I looked for the share of Nb replaced by Ta at which Nb (bcc) has a density of states near the Fermi level of 1.366 states/eV per atom, allowing 0.004 states/eV per atom either way, and used WC in FLEUR MaX-R8.1 for every run. I took the crystal structures as relaxed with PBE and did not relax them again. The settings are limited to 0, 25, 50, 75 and 100 %, so any run has to use one of them.

I began with a run at 75 % and got 1.340 states/eV per atom.

The value is too low, and one run alone does not show the direction. A second run at 50 % gave 1.367 states/eV per atom. Since this lies within the tolerance, no further runs were needed. The search took two runs in total.